Using PBEsol in GPAW 26.7.0, I went through 16 crystals of space group Pm one at a time to find one with a formation energy of -2.90 eV/atom, allowing 0.10 eV/atom. The table below gives the known mean atomic mass of each candidate.

```
candidate      mean atomic mass (u)
Mg3CdO4                          31
Ge2Sn2SeS3                       70
Hf2TiWO8                         60
Sr6Ca5La3                        82
MgZnCd2O4                        47
Ta3NbSe6                        111
Si2Ge3SnSb8                      98
Cu5AgSn2                         83
CoNi3SiGe3                       60
CoPd2PtSi4                       72
ZrHf2TiO8                        52
ZrHfPb2O6                        78
In4Ag3Sb                        113
Cu5PdSn2                         83
HfTiW2O8                         60
Ba2Sc4ZrHfO12                    46
```

Among crystals of space group Pm, earlier results showed mean atomic mass and formation energy mostly rising together: a higher mean atomic mass usually meant a higher formation energy. This guided the choice.

1. I started with ZrHf2TiO8, which gave -3.40 eV/atom.
2. Since the value was too low, I went for Hf2TiWO8, with a higher mean atomic mass of 60 u. It came out at -2.93 eV/atom.

The result was within the tolerance, so the search among the crystals ended here after two runs.